The task is to find, among 9 selenium-doped crystals, one whose substitution energy equals -1.2 eV within 0.3 eV. Calculations with r2SCAN in the unnamed code are done one candidate at a time. We begin with known results. Earlier calculations provide the distance to the site's neighbours of each candidate, as listed below.

| candidate | crystal structure | defect | mean distance to neighbours (Å) |
|---|---|---|---|
| CdCu2SiTe4 | I-42m | Se-doped, cell of 32 atoms | 2.4946 |
| In8As5N3 | I-4m2 | Se-doped, cell of 32 atoms | 2.7070 |
| Th3YP8 | Pm | Se-doped, cell of 24 atoms | 3.0403 |
| WN | WC type | Se-doped, cell of 36 atoms | 2.4242 |
| MgCd5S6 | P3m1 | Se-doped, cell of 36 atoms | 2.6331 |
| GaAlN2 | P3m1 | Se-doped, cell of 48 atoms | 2.3082 |
| SrZn2Sb2 | P-3m1 | Se-doped, cell of 30 atoms | 2.7656 |
| Ca2SiO4 | I4/mmm | Se-doped, cell of 35 atoms | 2.3119 |
| Hg3S2Cl2 | I2_13 | Se-doped, cell of 28 atoms | 2.5282 |

Earlier results suggest a rule that holds for selenium-doped crystals. Where the distance to the site's neighbours is larger, the substitution energy is mostly lower. We follow this rule in choosing candidates. A first calculation, for Se-doped Hg3S2Cl2, gives a substitution energy of -0.1 eV. The result lies above the target. We therefore turn to a crystal with a larger distance to the site's neighbours: Se-doped In8As5N3, at 2.7070 Å. Its value is -1.0 eV. The search is complete after two runs. This is the crystal sought.